The goal is a maximum atomic spin moment of 1.5 μB, with a tolerance of 0.1 μB, among 10 crystals that contain iridium. We work through them one by one with LDA calculations in the unnamed code.

Earlier calculations give us the mean nearest-neighbour distance for each candidate. They are collected here:

```
candidate      structure  mean nearest-neighbour distance (Å)
MnIr              P4/mmm                                2.570
CoIr                R-3m                                2.548
Sr3MgIrO6           R-3c                                2.124
MnAlNiIr            Pmmm                                2.530
VIrRu2O8              Pm                                1.902
Sr6MgCdIr2O12        R32                                2.141
Sr3CdIrO6           R-3c                                2.160
FeIr                R-3m                                2.571
CoIr3C            P4/mmm                                2.107
V3IrO8              P2/m                                1.883
```

For crystals that contain iridium, the mean nearest-neighbour distance and the maximum atomic spin moment have mostly risen together in earlier results: a larger mean nearest-neighbour distance, a larger maximum atomic spin moment. That tells us where to look next.

First we calculate V3IrO8. The result is 0.6 μB. Too low. We go to a larger mean nearest-neighbour distance and take Sr3MgIrO6, whose mean nearest-neighbour distance is 2.124 Å. That gives 0.3 μB. The rule of thumb doesn't hold for Sr3MgIrO6: the result got further from the target, so other things matter besides the mean nearest-neighbour distance. Since that's too low, we look for a larger mean nearest-neighbour distance. For CoIr the mean nearest-neighbour distance is 2.548 Å, and the result is 1.3 μB. The result is below the target, so we pick a crystal with a larger mean nearest-neighbour distance, namely FeIr at 2.571 Å, and get 2.2 μB. Too high. We go to a smaller mean nearest-neighbour distance and take MnIr, whose mean nearest-neighbour distance is 2.570 Å. That gives 1.5 μB. That meets the target of 1.5 μB within the tolerance, so this crystal is the answer. The search took five runs.